Search over biaxial strain in its plane for a wanted minimum direct gap of Hf2TiSe3S3 (single layer)

At which biaxial strain in its plane does the minimum direct gap of Hf2TiSe3S3 (single layer) come to 1.63 eV, within 0.01 eV? Calculations with HSE06, run in VASP, are used to settle this. Before these calculations, the crystal structures had been relaxed with a different method, PBE. The available settings are 0, +1, +2 and +3 %, and runs at any other setting are not possible.

A first calculation at 0 % yields 1.58 eV. With the starting setting at the edge of what is available and its result below the target, the search can only proceed in one direction. It moves to +2 %, where the calculation returns 1.67 eV. From the last two points, a linear estimate places the target at roughly +1.1 %. The run at +1 %, the closest setting on offer, returns 1.63 eV. This result lies within the tolerance around the target of 1.63 eV, so the search stops here after three runs.